To find out at which strain along [010] under uniaxial stress the density of WP2 (C2/m) equals 9.13 g/cm³ within 0.01 g/cm³, a series of PET-OMat-S runs was made in UPET. Keep in mind that results exist only at -1.6, -0.8, 0, +0.8 and +1.6 %.

We start at +0.8 %, which gives 9.08 g/cm³.

So far the result is too low. We know that stretching a crystal usually lowers its density, so the search moves to 0 %. That run gives 9.12 g/cm³.

That counts as a match for the target, and the search ends here after two runs.